Of 15 crystals that contain hydrogen, which reaches a density of 7.1 g/cm³, within 0.2 g/cm³? Calculations with PBEsol in VASP answer this, one candidate at a time.

The mean atomic mass of each candidate is already known:

```
candidate      structure  mean atomic mass (u)
Ba2SrAl3Si3H3         R3                 44.21
Sr2H3NO6           P-62m                 24.02
Ca4H7F             P-43m                 15.53
Cs2AlInH6          Fm-3m                 41.37
Na2GaH4ClO4       P4/nmm                 18.27
LiAg2H6             P321                 25.41
CaH2Se3CCl          C2/m                 40.81
SmH2            fluorite                 50.79
KCuH2O2               C2                 22.78
Ca3Ga3GeSn2H3         R3                 53.54
KH             rock salt                 20.05
Cs4H3F             Pm-3m                 69.21
YbH2                Pnma                 58.36
MgPb2H6           I4/mmm                 49.42
K2ZnH4            I4/mmm                 21.09
```

Within crystals that contain hydrogen, earlier results show mean atomic mass and density mostly rising together, a higher mean atomic mass with a higher density. This guides the search. The search starts with KCuH2O2, which gives 2.7 g/cm³. The result lies below the target, so YbH2 is tried next, as its mean atomic mass is higher (58.36 u). It gives 9.1 g/cm³. Following a linear estimate, the target should lie at a mean atomic mass of about 47.24 u. No remaining crystal is closer to this than MgPb2H6, at 49.42 u. Its result is 7.0 g/cm³. This meets the target within the tolerance, so the search ends here with this crystal.